The question is simple: for which pressure does the density of GeBiSbSe4 (I-4m2) come to 6.491 g/cm³, within a margin of 0.040 g/cm³? Calculations with PET-MAD-S 1.6 in UPET 0.3.1 supply the answer. The calculations can only be run at a fixed set of settings, however: 0, 2, 4 and 8 GPa.

Starting at 4 GPa, we obtain 6.710 g/cm³.

At this point the value is too high. It is well established that pressure raises the density, so 0 GPa is the sensible next step. It gives 6.274 g/cm³.

Drawing a straight line through the two most recent results puts the target near 2.0 GPa. We run at 2 GPa, the closest setting on offer, and get 6.504 g/cm³.

The run at 2 GPa, with 6.504 g/cm³, meets the target, so we can stop after three runs.

The table below lists every calculation described above, in the order in which it was carried out.

| pressure (GPa) | density (g/cm³) |
|---|---|
| 4 | 6.710 |
| 0 | 6.274 |
| 2 | 6.504 |